Which crystal fits? A target band gap among crystals of space group Pbcn

The task is to find a crystal among 11 crystals of space group Pbcn whose band gap is 3.5 eV. A deviation of 0.1 eV is allowed. We calculate one candidate after another with PBE in VASP. These calculations start from structures relaxed with PBEsol.

For all candidates, the mean atomic mass is known in advance. It is listed below.

| candidate | mean atomic mass (u) |
|---|---|
| W2C | 126.56 |
| GeO2 | 34.88 |
| ZnSe2O5 | 37.91 |
| Mo2C | 67.97 |
| ZnS2O5 | 26.19 |
| LaSbO4 | 54.11 |
| ZnTe2O5 | 50.07 |
| TaAlO4 | 45.32 |
| PbO2 | 79.73 |
| Ta2C | 124.64 |
| SnO2 | 50.24 |

Earlier data on crystals of space group Pbcn help here. In these, the band gap is mostly smaller where the mean atomic mass is higher. This tells us which candidate to try.

The first candidate is GeO2. Its band gap comes out as 1.9 eV. Too low. We move to a lower mean atomic mass and choose ZnS2O5 (26.19 u). The result is 3.5 eV. The value agrees with 3.5 eV within the tolerance. So this crystal is the one we wanted.